This section records a search for the pressure that brings the lattice parameter a of TiBiO3 (cubic perovskite) to 3.911 Å, with a tolerance of 0.002 Å. All runs use PBEsol in GPAW 26.7.0. Calculations are available only at the following settings: 0, 2, 4 and 8 GPa.

At 0 GPa, the first run yields 3.925 Å. It is known that pressure usually shortens the lattice parameters. With the current value too high, the next run therefore uses 2 GPa and returns 3.912 Å. This is within the tolerance, and the search ends after two runs.